The mean nearest-neighbour distance of crystals that contain aluminium compared with a target value

Which of 10 crystals that contain aluminium has a mean nearest-neighbour distance of 1.99 Å, within 0.02 Å? The mean nearest-neighbour distance is calculated for one candidate at a time, with PBE in Quantum ESPRESSO.

Known values of the mean atomic mass for the candidates are given in the following table.

| candidate | mean atomic mass (u) |
|---|---|
| YSc2AlN4 (I4/mmm) | 32.7 |
| YScAlInN4 (Pmm2) | 41.5 |
| InAlN2 (P-4m2) | 42.5 |
| AlW4C3 (P6_3/mmc) | 99.8 |
| K2AlAuI6 (P4/mmm) | 106.4 |
| HfVAlC (P-6m2) | 67.1 |
| ScAlIn4N6 (Cm) | 51.3 |
| AlHO2 (Pnnm) | 15.0 |
| AlGa2As3 (Imm2) | 65.2 |
| Al3B5C (Amm2) | 16.3 |

In the earlier results for crystals that contain aluminium, the mean nearest-neighbour distance was mostly larger for crystals whose mean atomic mass is higher. This trend guided the order in which candidates were examined.

First, HfVAlC is calculated, giving a mean nearest-neighbour distance of 2.32 Å. Since the value is too high, a candidate with a lower mean atomic mass is chosen. InAlN2 (42.5 u) gives 1.99 Å. The target of 1.99 Å is matched within the tolerance by this crystal, and the search was closed after two runs.